Finding the biaxial strain in the (010) plane that gives GaAl3N4 (Pm) a chosen minimum direct gap

Using the unnamed code with r2SCAN, we search for the biaxial strain in the (010) plane at which GaAl3N4 (Pm) reaches a minimum direct gap of 4.219 eV, within 0.020 eV. Calculations are available only at the following settings: -2, -1, 0, +1 and +2 %.

A first run at -2 % yields 4.283 eV.

Since the first run already sat at one end of the range of settings and its value was too high, the remaining candidates all lie on one side of it. Of these, -1 % comes next, and it gives 4.227 eV.

The result lies within the tolerance, so no further runs are needed.